## Search for a target mean nearest-neighbour distance among crystals that contain hafnium

To find which of 13 crystals that contain hafnium reaches a mean nearest-neighbour distance of 2.178 Å to within 0.040 Å, candidates were calculated in turn using PBE as implemented in the unnamed code.

For all candidates, the mean atomic mass is known beforehand, as shown below.

| candidate | structure | mean atomic mass (u) |
|---|---|---|
| Hf3Ge3N8 | Cc | 61.8 |
| Ba3Hf2TaO9 | P4/mmm | 72.9 |
| Hf5Nb2N7 | C2/m | 84.0 |
| Hf2CuPt | P4/mmm | 153.9 |
| Hf3Si2 | P6_3/mmc | 118.3 |
| HfGaN2F | P-6m2 | 59.0 |
| HfWO5 | Pmn2_1 | 63.2 |
| ZrHfO4 | P4/mmm | 55.6 |
| ZrHfSiGeO8 | Pmmm | 41.5 |
| ZrHfSi2SeS | P4mm | 72.8 |
| KLaHf2O6 | Imm2 | 63.1 |
| HfCr2 | cubic Laves | 94.2 |
| Hf2TiMo | Heusler | 125.2 |

Among crystals that contain hafnium, a higher mean atomic mass has in earlier results mostly gone with a larger mean nearest-neighbour distance, which served as a guide in choosing the next candidate.

1. The initial candidate, Hf2CuPt, has a calculated mean nearest-neighbour distance of 2.838 Å.
2. The value being too high, the search turns to HfCr2, which has a lower mean atomic mass (94.2 u). Its calculated value is 2.652 Å.
3. The result lies above the target, and the search moves to a lower mean atomic mass. For ZrHfO4 (55.6 u) the calculation yields 2.209 Å.

This crystal is therefore the one that was sought, and the search ended there.